For MgZnSeS (P3m1), we look for the thickness of a film with (11-20) faces that gives an electron affinity of 3.897 eV (within 0.010 eV). Calculations with LDA in CP2K 2026.2 will tell us. A note on structures. These were relaxed with PBE before the calculations here. The answer must come from the settings we can actually run. Those are 6, 8.1, 10.1 and 12.1 Å, and only those.

We start at 6 Å. The result is 3.698 eV.

The first run sat at the edge of the available settings. Its result was too low, so every remaining candidate lies on one side. We try 8.1 Å and get 3.850 eV.

We are closer, yet not there. Going further, to 10.1 Å, we get 3.899 eV.

This is within the tolerance, and the search ends. In total we made three runs.

The runs above are summarised below. Read the table from top to bottom to follow the order of work.

```
thickness (Å)  electron affinity (eV)
6                               3.698
8.1                             3.850
10.1                            3.899
```